Question: which of 14 crystals of space group Cm reaches a transverse speed of sound of 2.05 km/s, to within 0.09 km/s? Candidates are run one after another with PET-OMat-S in UPET.

Earlier calculations have already provided the volume per atom for all candidates. They are:

| candidate | volume per atom (Å³) |
|---|---|
| TaVP2O10 | 13.010 |
| Ni3CuSn2Bi | 17.519 |
| Zn2CdTe3 | 31.740 |
| TaNb5C2N4 | 11.892 |
| Ta3Si5Ge | 15.043 |
| SiGe4Sn5 | 29.363 |
| Al5GaAs4P2 | 22.627 |
| Ga2In2Sb3As | 31.442 |
| Be6TeSe5 | 18.210 |
| Zr2SiC3 | 12.380 |
| TaCo3Cu2 | 12.299 |
| Sn4Se3S5 | 25.594 |
| Sc3AlGa2N6 | 12.649 |
| Ga2In2Te5S | 34.064 |

The choice is guided by earlier results for crystals of space group Cm, where the transverse speed of sound is mostly lower when the volume per atom is larger.

A first calculation for Sc3AlGa2N6 gives a transverse speed of sound of 3.62 km/s.

That is too high, so next comes a crystal with a larger volume per atom: Sn4Se3S5, at 25.594 Å³. It gives 2.27 km/s.

Drawing a straight line through the last two points, the target should sit near a volume per atom of 27.704 Å³. SiGe4Sn5 is nearest among those left, with 29.363 Å³, and comes out at 2.36 km/s.

Against the rule of thumb, SiGe4Sn5 moved the result away from the target. The volume per atom clearly isn't the whole story, so the search goes on. Since that is too high, we pick Zn2CdTe3, whose volume per atom is larger at 31.740 Å³. Its result is 1.82 km/s.

The last two results, joined by a straight line, point to a volume per atom near 30.728 Å³. Of the remaining crystals, Ga2In2Sb3As fits best (31.442 Å³). Its result is 2.09 km/s.

That matches the target of 2.05 km/s, so the search ends here.